# Target minimum direct gap of Na4TeO5 (P-1) and the corresponding pressure

We require the pressure that brings the minimum direct gap of Na4TeO5 (P-1) to 2.80 eV (tolerance 0.04 eV). Runs were made with GPAW at the PBEsol+D3(BJ) level. All structures were first relaxed at the PBE level. Calculations can only be run at the following settings: 0, 4, 8, 12 and 16 GPa.

Starting at 12 GPa, the value obtained is 2.62 eV. The value is below the target. With only one point the direction is unknown, so we tried 16 GPa, which gives 2.77 eV. This meets the target of 2.80 eV within tolerance. The search is complete after two runs.